Identifying a crystal among films with (110) faces with a required ionisation energy

This brief records a search among 11 films with (110) faces for an ionisation energy of 8.3 eV (tolerance 0.1 eV). Each candidate is calculated in turn with Quantum ESPRESSO at the LDA level.

The table below lists the band gap of each candidate, taken from previous calculations.

| candidate | crystal structure | film | band gap (eV) |
|---|---|---|---|
| CdO(110) | – | 14 Å, Cd at the surface | 0.25 |
| Sc3AlInN5(110) | I4mm | 4.4 Å | 0.77 |
| Pb2SeS(110) | P4/mmm | 11.9 Å | 0.88 |
| CdTe(110) | zinc blende | 4.5 Å | 1.89 |
| SiO2(110) | rutile | 5.9 Å | 4.26 |
| MgO(110) | rock salt | 8.8 Å | 2.16 |
| Mg3ZnS4(110) | P4/mmm | 5.1 Å | 1.95 |
| In2Si2O7(110) | C2/m | 15.4 Å | 2.50 |
| Si4SO7(110) | – | 12 Å, S at the surface | 2.96 |
| In4Se3(110) | Pnnm | 9.3 Å | 0.16 |
| HfO2(110) | rutile | 10.1 Å | 2.80 |

The selection is guided by a trend seen in earlier results for films with (110) faces: those with a larger band gap tend to have a higher ionisation energy.

Calculation begins with Sc3AlInN5(110), which gives 4.0 eV. The value lies below the target. Moving to a larger band gap, the next choice is SiO2(110) (band gap: 4.26 eV), with the result 8.4 eV. This crystal therefore meets the requirement, and the search concludes after two runs.